**How we set the mean nearest-neighbour distance of Na2Mg5Sn3 (I4/mmm) by changing the biaxial strain in the (001) plane**

The question was at which biaxial strain in the (001) plane the mean nearest-neighbour distance of Na2Mg5Sn3 (I4/mmm) would reach 2.9791 Å, within 0.0005 Å, and we answered it with PBEsol calculations in VASP. Only the settings 0, +0.75, +1.5 and +2.25 % are admissible for the calculations.

We opened with a run at +1.5 %. It returned 2.9812 Å. Since the result was too high and one run said nothing about the direction, the next run went at +0.75 %. It came out at 2.9849 Å. Joining the last two results with a straight line pointed to about +1.93 % for the target. The run at +2.25 %, the nearest available setting, gave 2.9789 Å. This was close enough to 2.9791 Å, so no further runs were needed.